We ask at which pressure the density of Ga4Te3S3 (Immm) reaches 6.00 g/cm³, within 0.02 g/cm³, and answer with r2SCAN calculations in VASP 6.6.1. Here the calculation accepts only a few settings, namely 0, 1, 2 and 4 GPa.

The first run, at 2 GPa, gives 5.84 g/cm³. The last value is too low, and pressure raises the density. So we step to 4 GPa, where the calculation returns 6.01 g/cm³. This is within the tolerance, so the search stops here.